Among 14 crystals that contain arsenic, which has a shear modulus of 32.1 GPa? We accept a deviation of 1.0 GPa. The shear modulus comes from PET-OMat-S+D3(BJ) calculations in UPET, one candidate at a time.

From earlier calculations, the candidates have these mean nearest-neighbour distances:

| candidate | structure | mean nearest-neighbour distance (Å) |
|---|---|---|
| In2AsP | Cm | 2.58 |
| Ga7Sb3As4 | R3m | 2.51 |
| Ga2InAs3 | P3m1 | 2.49 |
| AlGa2In3As6 | P3m1 | 2.52 |
| ZrTiCo2As2 | P-4m2 | 2.44 |
| TaAsBr8 | P2/m | 2.52 |
| Cd2AsP3 | C2 | 2.35 |
| In3AsP2 | Cm | 2.57 |
| Cs4MnAs2Cl12 | R-3m | 2.67 |
| AlGa4As4P | Cm | 2.42 |
| Bi4AsTeSe3Br | Cm | 2.87 |
| Ga4InAs2P3 | P1 | 2.40 |
| Al2GaInSb2As2 | Pm | 2.55 |
| Al2InSbAs2 | Imm2 | 2.52 |

For crystals that contain arsenic, earlier results show that a larger mean nearest-neighbour distance mostly goes with a lower shear modulus. This guides the choice.

1. First comes Cs4MnAs2Cl12, with a result of 10.1 GPa.
2. The value is too low. Next comes TaAsBr8, whose mean nearest-neighbour distance is smaller, at 2.52 Å. It gives 9.3 GPa.
3. The result for TaAsBr8 went the wrong way. The mean nearest-neighbour distance does not fully control the result. The search continues. Since the value is too low, the next candidate has a smaller mean nearest-neighbour distance. That is Ga4InAs2P3, with 2.40 Å. Its result is 40.0 GPa.
4. With a straight line through the last two results, we expect the target near a mean nearest-neighbour distance of 2.43 Å. We take ZrTiCo2As2 (2.44 Å) and get 93.0 GPa.
5. ZrTiCo2As2 breaks the rule, since its result moved away from the target. The mean nearest-neighbour distance alone does not decide. We continue. We need to come down, so we choose Ga7Sb3As4, whose mean nearest-neighbour distance is larger, at 2.51 Å. This gives 32.4 GPa.

So this crystal is the one. The search took five runs.